## Finding the share of Cd replaced by Mg at which CdS (zinc blende) reaches a target band gap

We want the share of Cd replaced by Mg at which CdS (zinc blende) has a band gap of 1.9 eV. A tolerance of 0.1 eV is allowed. The runs use r2SCAN in the unnamed plane-wave code. Only 0, 16.7, 66.7, 83.3 and 100 % can be used as settings.

We start at 100 %. The result is 4.1 eV. The first run used the setting at one end of the range, and its value came out too high. Only settings on one side remain, so 83.3 % is next. It gives 3.5 eV. Draw a straight line through the last two points. It hits the target near 39 %. The next run is at 16.7 % and gives 1.9 eV. The target of 1.9 eV is met at 16.7 %, with 1.9 eV.